At which biaxial strain in the (001) plane does the density of V2Al (P4_2/mnm) come to 5.30 g/cm³, within 0.02 g/cm³? This is found out here by a series of calculations with r2SCAN, carried out in the unnamed code. It should be kept in mind that runs are possible at -3.6, -2.4, -1.2 and 0 % and at no other settings.

At 0 %, the first run gives 5.18 g/cm³. So far the result is too low. It is known that stretching a crystal usually lowers its density. Accordingly, -2.4 % is tried next, and 5.33 g/cm³ is obtained. Since the target falls between the values found at -2.4 % and 0 %, a setting between them is chosen next: -1.2 %. This gives 5.25 g/cm³. The target of 5.30 g/cm³ lies between the results for the neighbouring settings -2.4 % and -1.2 %, but neither result is within the tolerance. No setting meets the target. The closest is -2.4 %, with 5.33 g/cm³. A straight line between the two results reaches the target at about -1.9 %.